Task: among 9 crystals of space group I4/mmm, find one with a Young's modulus of 305 GPa, within 10 GPa. Method: PET-OMat-S+D3(BJ). Program: UPET. One candidate per run.

Table: formation energy for each candidate, from earlier calculations.

```
candidate,formation energy (eV/atom)
Cs2Ca2BrCl5,-2.5336
Cs5Sr2Bi3,-0.5169
Sc3In2N5,-1.1842
K5Sr2As3,-0.5971
Y2Sc3N5,-1.9815
Cs5Sr2Sb3,-0.5895
Sc4InN5,-1.6606
Cs2Ca2Br5Cl,-2.3200
Y2ScAlN4,-1.5740
```

The choice uses a trend seen before in crystals of space group I4/mmm. Crystals of this kind with a higher formation energy mostly have a lower Young's modulus.

Start with Y2ScAlN4. The run gives 325 GPa. Above the target. Next candidate: K5Sr2As3, with a higher formation energy of -0.5971 eV/atom. Result: 29 GPa. Below the target. Next candidate: Sc3In2N5, with a lower formation energy of -1.1842 eV/atom. Result: 303 GPa. It meets the target of 305 GPa within the tolerance. The search stops after three runs.